For Y2SiGeO7 (Pm), the biaxial strain in the (001) plane is varied until the in-plane stress equals 2.072 GPa within 0.400 GPa. All runs use PBE in Quantum ESPRESSO. No settings other than -2, -1, +1 and +2 % are available for runs.

At −1 %, the first result is −2.014 GPa. So far the result is too low. It is known that more stretching needs more tensile stress. The next setting was therefore +2 %, which gave 3.581 GPa.

A linear estimate from the last two runs puts the target near +1.2 %. The closest setting available is +1 %, which gives 1.871 GPa. With this, the target of 2.072 GPa is matched within the tolerance. The search ends here.

For reference, the runs are tabulated below in the order in which they were made.

```
strain (%)  in-plane stress (GPa)
−1                         −2.014
2                           3.581
1                           1.871
```